Matching a wanted Debye temperature among crystals of space group P4/mmm

Which of 13 crystals of space group P4/mmm has a Debye temperature of 711.20 K, within 20.00 K? I calculated the Debye temperature with MACE-MPA-0 in MACE, one candidate at a time. Here is the volume per atom of each candidate, as found in earlier calculations.

```json
[
  {"candidate": "Zr2CN", "volume per atom (Å³)": 12.58},
  {"candidate": "FeGe2", "volume per atom (Å³)": 14.48},
  {"candidate": "VWGe4", "volume per atom (Å³)": 15.15},
  {"candidate": "SrAl2PbO6", "volume per atom (Å³)": 11.34},
  {"candidate": "RhMo", "volume per atom (Å³)": 14.83},
  {"candidate": "PdPt", "volume per atom (Å³)": 15.44},
  {"candidate": "ZnCoTe2", "volume per atom (Å³)": 21.09},
  {"candidate": "V5Mo3", "volume per atom (Å³)": 14.33},
  {"candidate": "KVO2", "volume per atom (Å³)": 13.08},
  {"candidate": "TiTa2VC4", "volume per atom (Å³)": 10.41},
  {"candidate": "EuZrSO2", "volume per atom (Å³)": 18.02},
  {"candidate": "Nb2CoIr", "volume per atom (Å³)": 15.33},
  {"candidate": "MgZr2P3Cl", "volume per atom (Å³)": 20.36}
]
```

Among crystals of space group P4/mmm, earlier results suggest that a larger volume per atom mostly goes with a lower Debye temperature. That gave me a way to choose.

The search opens with FeGe2, whose Debye temperature turns out to be 392.66 K. The result is below the target, so I picked TiTa2VC4, whose volume per atom is smaller at 10.41 Å³. It gives 695.25 K. TiTa2VC4 meets the target with 695.25 K, after two runs.